I wanted to find the biaxial strain in the (001) plane at which CoIr2Ru (C2/m) has a maximum atomic spin moment of 1.318 μB (tolerance 0.010 μB), so I ran Quantum ESPRESSO 7.5 with PBE at several settings. I can't choose the setting freely. The runs can be done at -1.6, -0.8, 0, +0.8 and +1.6 % and at no other values.

At 0 %, the first result was 1.272 μB. The value was below the target. Since a single run doesn't show the direction, I made a second one at −0.8 %, which gave 1.222 μB. The last two runs, joined by a straight line, point to about +0.74 %. I went with +0.8 %, the closest I could do, which gave 1.316 μB. Close enough to the target, so I stopped here.